Searching among films that contain sulfur for a crystal with a given ionisation energy

I search 8 films that contain sulfur for an ionisation energy of 5.715 eV, allowing 0.030 eV. One candidate at a time, I compute the ionisation energy with PBEsol in the unnamed code.

The table below shows the band gap for every candidate, taken from earlier calculations.

| candidate | crystal structure | film | band gap (eV) |
|---|---|---|---|
| Pb2SeS(110) | P2/m | 7.4 Å | 0.80 |
| Cu2GeSe2S(100) | Cmc2_1 | 5.8 Å | 0.65 |
| GaInS2(100) | Pmn2_1 | 3.8 Å | 1.22 |
| Be2CdHgS4(11-20) | P3m1 | 9.3 Å | 1.59 |
| Li3AlGa2Se3S3(010) | Cm | 11.0 Å | 1.94 |
| Pt2TeSe2S(010) | Cm | 3.8 Å | 0.58 |
| Zn4SeS3(11-20) | P3m1 | 9.6 Å | 2.34 |
| InAgS2(010) | Pna2_1 | 4.1 Å | 1.94 |

I choose using a trend from earlier results for films that contain sulfur: where the band gap is larger, the ionisation energy is mostly higher as well.

First I calculate Cu2GeSe2S(100): 5.099 eV. Too low. I move to a larger band gap and choose Be2CdHgS4(11-20) (1.59 eV), which gives 5.642 eV. Since that falls short, I pick Li3AlGa2Se3S3(010), with the larger band gap of 1.94 eV. Its result is 5.723 eV. This crystal meets the requirement, and the search ends.